Which of 14 crystals that contain zirconium reaches a formation energy of -0.5097 eV/atom, within 0.1000 eV/atom? To answer this, the formation energy is calculated with r2SCAN in VASP, one candidate after another.

Previous calculations supply the mean nearest-neighbour distance of all candidates considered here, which are listed in the following table.

```
candidate           mean nearest-neighbour distance (Å)
BaZrAl2O6 (I-42m)                                2.0173
Zr5C2N3 (R-3m)                                   2.3054
Zr3VRuMoSi3 (Pm)                                 2.5992
Sr3ZrTi2O9 (Cmmm)                                2.1129
ZrRuN2 (P-6m2)                                   2.2228
ZrHf3N4 (Imm2)                                   2.2559
ZrHf2TiO8 (Pmmm)                                 2.0353
ZrTiTa2Si4 (Pm)                                  2.5124
Zr2CN (C2/m)                                     2.3087
Zr2Ti2SeS7 (Cm)                                  2.4408
ZrMoCN (P3m1)                                    2.2302
ZrHf3C3N (Pmmm)                                  2.3041
Ba2ZrTaO6 (P4/mmm)                               2.2286
ZrTaSi4 (P2)                                     2.6036
```

Previous results for crystals that contain zirconium suggest a common trend: where the mean nearest-neighbour distance is larger, the formation energy is mostly higher as well, and the search draws on this.

The search begins with Zr2CN, whose formation energy comes out as -1.5872 eV/atom. Because the value is below the target, Zr2Ti2SeS7 is tried next, since its mean nearest-neighbour distance of 2.4408 Å is larger. It returns -1.6081 eV/atom. With Zr2Ti2SeS7, the result moves away from the target rather than towards it, indicating that the mean nearest-neighbour distance is not the whole story. The search continues with the remaining candidates. Because the value is below the target, ZrTaSi4 is tried next, since its mean nearest-neighbour distance of 2.6036 Å is larger. It returns -0.4731 eV/atom. With this result, the crystal in question is identified as the one that was sought, after three runs in total.